### Locating a crystal of required mean nearest-neighbour distance among crystals that contain nickel

Which of 12 crystals that contain nickel has a mean nearest-neighbour distance of 2.3445 Å, within 0.0100 Å? The mean nearest-neighbour distance is calculated with r2SCAN+rVV10 in the unnamed plane-wave code, one candidate at a time. For all candidates the mean atomic mass is known in advance:

```
candidate	mean atomic mass (u)
InNiAu2 (I-4m2)	141.86
In3Ni2Au (Cmmm)	109.80
FeNiSi4 (R-3m)	37.81
In3NiAg (P3m1)	102.20
FeNi3 (Cu3Au type)	57.98
AlNiCu2 (Heusler)	53.19
CoNiPdWSi8 (R3m)	52.71
Ni3RuSi8 (C2/m)	41.82
HfNi3 (R-3m)	88.64
Ni2SiGe (P2_1)	54.53
V3Ni (Pm-3n)	52.88
NiPdSiGe (P2_1/m)	66.46
```

Earlier results for crystals that contain nickel show that those with a higher mean atomic mass mostly have a larger mean nearest-neighbour distance. This guides the choice of candidates. First, V3Ni is calculated, with a mean nearest-neighbour distance of 2.3800 Å. The last value is too high. Choosing a lower mean atomic mass leads to Ni3RuSi8, with a mean atomic mass of 41.82 u, which gives 2.3310 Å. The value is too low. Moving to a higher mean atomic mass, we calculate CoNiPdWSi8, whose mean atomic mass is 52.71 u, and obtain 2.3467 Å. In total three runs were needed, and the crystal found is CoNiPdWSi8, with 2.3467 Å.